## Finding the biaxial strain in the (10-10) plane for a set mean nearest-neighbour distance in AlB2 (P6/mmm)

The search varies the biaxial strain in the (10-10) plane until the mean nearest-neighbour distance of AlB2 (P6/mmm) matches 1.9476 Å within 0.0004 Å, using PET-OMAD-S in UPET. Runs are possible at 0, +0.75, +1.5 and +2.25 % only.

The search begins at 0 %, which yields 1.9454 Å. The value so far is too low. Since stretching a crystal usually moves its atoms apart, the search moves to +0.75 %, which gives 1.9477 Å.

This lies within the tolerance, so the search stops here. An interpolation between the runs puts the exact value of 1.9476 Å near +0.717 %.